At which pressure does the maximum zone-centre phonon frequency without LO shift of HfTeSe (C2/m) reach 205.91 cm⁻¹, within 0.90 cm⁻¹? I answer this with rVV10 calculations in the unnamed plane-wave code. Runs are possible at 0, 2, 4 and 6 GPa, and at no settings outside this list.

The run at 0 GPa comes first and gives 192.75 cm⁻¹. Because the first run, at the end of the range, gave a value that was too low, I could only move in one direction. I chose 2 GPa and obtained 199.29 cm⁻¹. A linear estimate from the last two runs puts the target near 4.0 GPa, so I run at 4 GPa, the closest setting available. It gives 205.55 cm⁻¹. With that, the target is met and no further runs are needed.